## GaCuSeS (P3m1): volume per atom as a function of strain along [0001] under uniaxial stress

The aim was to find the strain along [0001] under uniaxial stress at which the volume per atom of GaCuSeS (P3m1) reached 20.36 Å³, within 0.01 Å³. This was determined by calculations with PBEsol in VASP. The calculations were restricted to -1.5, -0.75, 0, +0.75 and +1.5 %, and no other settings were available.

The initial setting was 0 %, for which 20.25 Å³ was obtained. The current value was too low, and because stretching a crystal usually gives it more volume, the search turned to the side this implied. At +1.5 % the result was 20.36 Å³. As this was within the tolerance, the search stopped at that point.